PBE calculations in VASP are used to find the biaxial strain in the (001) plane that gives NbTl6AsSe8 (P-43m) a mean nearest-neighbour distance of 2.722 Å. A result within 0.001 Å counts as a match. No setting other than -3, -2, -1 and 0 % is open for a run.

The search starts at 0 %. The result there is 2.728 Å. The last result was too high. The choice of the next setting follows from the fact that stretching a crystal usually moves its atoms apart. That setting is -2 %. It yields 2.716 Å. The last two points, joined by a straight line, meet the target at about -1.0 %. The closest setting on offer is -1 %. There the value is 2.722 Å. This is within the tolerance of the target. The search ends.

The complete set of runs is tabulated here in sequence.

\begin{tabular}{lr}
\hline
strain (\%) & mean nearest-neighbour distance (Å) \\
\hline
0 & 2.728 \\
-2 & 2.716 \\
-1 & 2.722 \\
\hline
\end{tabular}